Using WC in Quantum ESPRESSO 7.5, we calculate the effective hole mass of one candidate at a time, looking among 11 crystals that contain aluminium for one that gives 0.95 mₑ within 0.05 mₑ. The structures used here were relaxed beforehand with PBE, another method. From earlier calculations, we already know the band gap of each candidate. They are listed here.

| candidate | band gap (eV) |
|---|---|
| Al4SbP3 (Amm2) | 0.338 |
| AlIn2AsP2 (P3m1) | 0.398 |
| YAlO3 (R-3c) | 5.003 |
| Al3AsP2 (Imm2) | 1.371 |
| HfAl2PbO6 (Imm2) | 3.072 |
| AlGaBN3 (P3m1) | 3.104 |
| Sc2Al3BN6 (P3m1) | 2.180 |
| AlGa2AsP2 (P3m1) | 1.066 |
| Al2O3 (C2/m) | 4.308 |
| Al2SbAs (P-4m2) | 1.029 |
| Al4SbAs2P (Pm) | 0.668 |

For crystals that contain aluminium, earlier results suggest that a larger band gap usually goes with a larger effective hole mass. This helps us decide which candidate to try. First up is AlIn2AsP2, for which we obtain 0.11 mₑ. We are below the target, so we go to Al3AsP2, whose band gap of 1.371 eV is larger. This gives 0.30 mₑ. A linear estimate from the last two results suggests a band gap of about 4.700 eV. Among the crystals still left, YAlO3 is nearest, at 5.003 eV. Its result is 0.93 mₑ. This lies within the tolerance, so the search ends with this crystal.